### Choosing the share of Ag replaced by Na that gives Ag4Sb4Se7S (R3m) a wanted formation energy

The task is to find the share of Ag replaced by Na that gives Ag4Sb4Se7S (R3m) a formation energy of -0.43 eV/atom. The result may differ from the target by 0.02 eV/atom. Each run uses PBEsol in the unnamed code. The only settings that can be computed are 0, 25, 50, 75 and 100 %.

The search starts at 25 %. The result is -0.28 eV/atom. This is too high. With one run, the right direction is unknown. The second run uses 0 %. Its result is -0.18 eV/atom. The direction was wrong. The next run goes the other way, to 50 %. It gives -0.39 eV/atom. The change was in the right direction. It was too small. A run further on, at 100 %, gives -0.64 eV/atom. The results at 50 % and 100 % bracket the target. So 75 %, between these two, is tried next. It gives -0.51 eV/atom. Between 50 % and 75 % the result passes the target of -0.43 eV/atom. Neither of these neighbouring settings lands within the tolerance. There is no further setting between them. The closest is 50 %, giving -0.39 eV/atom. Linear interpolation places the target at about 58 %.